### Picking a crystal by its elastic constant C11: a look at crystals that contain antimony

Among 13 crystals that contain antimony, we calculate the elastic constant C11 of one candidate at a time with LDA in CP2K, looking for one within 2 GPa of 29 GPa. Earlier calculations already give the volume per atom of each candidate, as listed below.

| candidate | structure | volume per atom (Å³) |
|---|---|---|
| Ca3SbCl3 | Pm-3m | 28.033 |
| GeBi2Sb2Te7 | P-3m1 | 31.018 |
| In2BSb3 | I-4m2 | 27.739 |
| In3SbP2 | P3m1 | 27.691 |
| Al3BiSbAs | P3m1 | 27.054 |
| Ga4SbAs3 | P-43m | 23.582 |
| B3SbAsP | P3m1 | 13.978 |
| In4SbAs3 | P-43m | 29.119 |
| Na3SbS4 | I-43m | 21.391 |
| AlGaIn2Sb4 | P-4m2 | 30.786 |
| InBiSb2Te6 | R3m | 31.305 |
| GaInSbAs | P3m1 | 27.711 |
| SbI3 | P-31m | 39.116 |

The choice is guided by a pattern seen earlier in crystals that contain antimony. Those whose volume per atom is larger mostly have a lower elastic constant C11. The search begins with InBiSb2Te6, giving 74 GPa. That is too high, so the next pick has a larger volume per atom: SbI3, at 39.116 Å³. It gives 29 GPa. This crystal fits the target of 29 GPa, and the search ends here.